### Screening crystals of space group I4mm that contain antimony by elastic constant C44

Among 9 crystals of space group I4mm that contain antimony, which one has an elastic constant C44 of 22.25 GPa (within 0.60 GPa)? We compute candidates singly with MACE-MPA-0 in MACE. Earlier calculations supply the mean nearest-neighbour distance for all candidates. We list them in the table below.

| candidate | mean nearest-neighbour distance (Å) |
|---|---|
| BaSrCa2Sb2O | 2.839 |
| BaSr2CaSb2O | 2.828 |
| BaSr3Sb2O | 2.928 |
| LaInRh2Sb | 2.764 |
| Ca4BiSbO | 2.730 |
| Ca4SbPO | 2.591 |
| BaFe2SbP | 2.490 |
| InCu2Au2Sb | 2.731 |
| BaCa3Sb2O | 2.806 |

Earlier results for crystals of space group I4mm that contain antimony show that those with a larger mean nearest-neighbour distance mostly have a lower elastic constant C44. We use this to guide the choice.

First we compute Ca4SbPO and find an elastic constant C44 of 32.47 GPa. We need a larger mean nearest-neighbour distance and take Ca4BiSbO, with 2.730 Å. It returns 29.28 GPa. That is too high, so we take a crystal with a larger mean nearest-neighbour distance: BaCa3Sb2O, with 2.806 Å. It gives 17.96 GPa. A linear estimate from the last two results suggests a mean nearest-neighbour distance of roughly 2.777 Å. The closest remaining candidate is LaInRh2Sb (2.764 Å), which yields 22.50 GPa. This meets the target 22.25 GPa, so this crystal is the one we look for. The search ends after four runs.